Which of 10 crystals of space group Im-3m has a longitudinal speed of sound of 3.69 km/s, within 0.20 km/s? We calculated the longitudinal speed of sound with r2SCAN in the unnamed code, one candidate at a time. As a starting point, the table below lists the mean nearest-neighbour distance of each candidate as obtained in earlier calculations.

\begin{tabular}{lr}
\hline
candidate & mean nearest-neighbour distance (Å) \\
\hline
Al4Ni3Ru & 2.5091 \\
Al4CoRu3 & 2.5556 \\
Al4Rh3Ru & 2.5766 \\
Li4MgHg3 & 2.8528 \\
Al4Co3Ru & 2.4865 \\
Al3GaCo4 & 2.4492 \\
TaW7 & 2.7556 \\
W3MoO12 & 1.8966 \\
Th4As3P & 3.1429 \\
La4MgZn3 & 3.2934 \\
\hline
\end{tabular}

Earlier results for crystals of space group Im-3m show that those with a larger mean nearest-neighbour distance mostly have a lower longitudinal speed of sound. This trend was used to guide the choice among the candidates. We began with TaW7, for which the longitudinal speed of sound is 5.15 km/s. The value lies above the target. The next candidate, Th4As3P, has a larger mean nearest-neighbour distance of 3.1429 Å and gives 3.85 km/s. This crystal thus satisfies the target of 3.69 km/s within the tolerance and is the one sought.